Which of 11 crystals of two elements has a transverse speed of sound of 3.4 km/s, within 0.2 km/s? To find out, we calculate the transverse speed of sound with r2SCAN in VASP for one candidate after another.

Earlier calculations give the volume per atom for every candidate, as shown in the following table.

```
candidate           volume per atom (Å³)
TiSi (Cmmm)                         14.4
SeO3 (R-3c)                          9.5
PtS (rock salt)                     15.8
YNi2 (cubic Laves)                  15.1
AlW (Cmmm)                          15.2
Mg3Bi2 (P-3m1)                      27.8
SiO2 (Pbcn)                          7.7
VB2 (P6/mmm)                         7.8
SiGe (P6_3mc)                       21.3
BaCl2 (fluorite)                    33.4
TiAs (zinc blende)                  23.6
```

Earlier results for crystals of two elements show that those with a larger volume per atom mostly have a lower transverse speed of sound. This guides the choice of the next candidate.

Starting with SiO2, we obtain 7.4 km/s. The result lies above the target, so the search moves to a larger volume per atom. TiAs, at 23.6 Å³, gives 1.3 km/s. Drawing a straight line through the last two results, we expect the target near a volume per atom of 18.1 Å³. PtS, with 15.8 Å³, is the nearest remaining candidate and gives 1.8 km/s. Since the value falls short of the target, VB2 was taken next because of its smaller volume per atom of 7.8 Å³. The result is 7.0 km/s. From a linear estimate based on the last two results, the target should lie at a volume per atom of roughly 13.3 Å³. We take TiSi, whose volume per atom of 14.4 Å³ is nearest, and get 3.5 km/s. That matches the target of 3.4 km/s, so this crystal is the one sought.